Using non-SCC DFTB+LJ in DFTB+, we searched for the number of layers at which the band gap of MoS2 (R3m) came to 1.826 eV, within 0.010 eV. The atomic positions and cell shapes came from an earlier relaxation with PBE+D3(BJ). Calculations could be done only for the settings 1, 2, 3 and 5 layers, and no values between or beyond these were available.

The first setting tried was 2 layers, and the result was 1.943 eV. The value was above the target. Since one run could not show the direction, a second run was made at 3 layers, which gave 1.872 eV. The last step had not gone far enough, although the direction was correct. The next run, at 5 layers, gave 1.824 eV. This met the target of 1.826 eV within the tolerance, so the search was complete.